For Mg5Zn2O7 (C2/m), we look for the strain along [010] under uniaxial stress that gives a density of 4.537 g/cm³ within 0.005 g/cm³, using PBEsol calculations in the unnamed plane-wave code. Runs are possible only at 0, +1.5, +3 and +4.5 %, and the search therefore stays within this set.

Starting at 0 %, we find 4.569 g/cm³. The current value is too high. Since stretching a crystal usually lowers its density, the search moves to +3 %, which gives 4.506 g/cm³. The last two runs define a line that meets the target at roughly +1.5 %. We take the nearest setting, +1.5 %, and get 4.538 g/cm³. This lies within the tolerance, and the search ends after three runs.

The following table records each run in the sequence in which it takes place.

```
strain (%),density (g/cm³)
0,4.569
3,4.506
1.5,4.538
```